This study identifies, by calculation, the biaxial strain in the (001) plane required for the band gap of Na2SO4 (Fddd) to equal 7.028 eV within 0.020 eV. All runs use HSE06@PBE as implemented in GPAW. The geometries used here were obtained from earlier relaxations with r2SCAN. The settings considered here are limited to -1.5, 0, +1.5 and +3 %.

Starting at −1.5 %, we obtain 7.284 eV.

With the extreme setting yielding an excessive value in the first run, the remaining candidates all lie on a single side. The subsequent calculation at +1.5 % returns 7.034 eV.

The target is reproduced within the tolerance, and the search terminates at this point.